A target change in volume per atom among gadolinium-doped crystals

We look among 11 gadolinium-doped crystals for one whose change in volume per atom is 3.4 %, to within 0.1 %. Each candidate is calculated separately with MACE-MPA-0 in MACE 0.3.16.

From earlier calculations, the distance to the site's neighbours of each candidate is already known:

```json
[
  {"candidate": "YOs2", "crystal structure": "P6_3/mmc", "defect": "Gd-doped, cell of 36 atoms", "mean distance to neighbours (Å)": 3.1790},
  {"candidate": "Nb", "crystal structure": "bcc", "defect": "Gd-doped, cell of 32 atoms", "mean distance to neighbours (Å)": 2.9806},
  {"candidate": "ScIr2", "crystal structure": "cubic Laves", "defect": "Gd-doped, cell of 24 atoms", "mean distance to neighbours (Å)": 3.1441},
  {"candidate": "ZrO2", "crystal structure": "P2_1/c", "defect": "Gd-doped, cell of 24 atoms", "mean distance to neighbours (Å)": 2.3304},
  {"candidate": "Ru", "crystal structure": "hcp", "defect": "Gd-doped, cell of 36 atoms", "mean distance to neighbours (Å)": 2.7984},
  {"candidate": "Ga2O3", "crystal structure": "R-3c", "defect": "Gd-doped, cell of 40 atoms", "mean distance to neighbours (Å)": 2.2565},
  {"candidate": "La2O3", "crystal structure": "P-3m1", "defect": "Gd-doped, cell of 30 atoms", "mean distance to neighbours (Å)": 2.4724},
  {"candidate": "Bi2SeO2", "crystal structure": "I4/mmm", "defect": "Gd-doped, cell of 25 atoms", "mean distance to neighbours (Å)": 2.3325},
  {"candidate": "PbTe", "crystal structure": "rock salt", "defect": "Gd-doped, cell of 32 atoms", "mean distance to neighbours (Å)": 3.1817},
  {"candidate": "InCuSe2", "crystal structure": "I-42d", "defect": "Gd-doped, cell of 32 atoms", "mean distance to neighbours (Å)": 2.7753},
  {"candidate": "ScN", "crystal structure": "rock salt", "defect": "Gd-doped, cell of 32 atoms", "mean distance to neighbours (Å)": 2.3511}
]
```

For gadolinium-doped crystals, earlier results point one way: a larger distance to the site's neighbours mostly comes with a smaller change in volume per atom. The choice of candidate follows this. We start with Gd-doped ScN, which gives 2.5 %. The value falls short. A smaller distance to the site's neighbours should help, so Gd-doped Ga2O3, at 2.2565 Å. It gives 3.5 %. That fits, so the search stops with this crystal after two runs.